Tuning the volume per atom of MnPb2S3 (C2/m) through the biaxial strain in the (100) plane

At which biaxial strain in the (100) plane does the volume per atom of MnPb2S3 (C2/m) reach 23.841 Å³, to within 0.020 Å³? Calculations with MACE-MPA-0 in MACE 0.3.16 answer the question. The available runs cover -0.8, 0, +0.8 and +1.6 % and nothing in between.

A first run at 0 % returns 23.559 Å³. So far the result is too low, and stretching a crystal usually gives it more volume. That points the search toward +1.6 %, where the value becomes 23.830 Å³. This lies close enough to the target to end the search.